Which of 11 crystals that contain copper has a density of 5.0 g/cm³, to within 0.2 g/cm³? The density is calculated with PBEsol in Quantum ESPRESSO, one candidate at a time.

Below are the candidates and their already known mean atomic mass.

| candidate | mean atomic mass (u) |
|---|---|
| Al4CoCu (P4/mmm) | 38.40 |
| MnCuAs (P4/nmm) | 64.47 |
| NaLi2CuO2 (I4mm) | 22.07 |
| Co2CuAg (P-6m2) | 72.32 |
| AlCuO2 (P6_3/mmc) | 30.63 |
| CoCuSn2 (P-3m1) | 89.97 |
| ScInCu2O4 (R-3m) | 43.86 |
| La2CuAgSi2 (P-6m2) | 84.23 |
| CdCuSeS (Pmm2) | 71.75 |
| Cr3CuN (Pm-3m) | 46.71 |
| Cu3Se2 (P-42_1m) | 69.72 |

In earlier results for crystals that contain copper, the density was mostly higher where the mean atomic mass was higher. This rule, limited to crystals that contain copper, informs the selection.

For Cr3CuN, the first candidate, the density is 7.4 g/cm³.

Since the value is too high, NaLi2CuO2 is chosen for its lower mean atomic mass of 22.07 u. Its result is 3.2 g/cm³.

A straight line through the two latest results meets the target at a mean atomic mass of about 32.63 u. AlCuO2 (30.63 u) is the nearest still untried, and it gives 5.1 g/cm³.

Having found the crystal that meets the target, the search stops after three runs.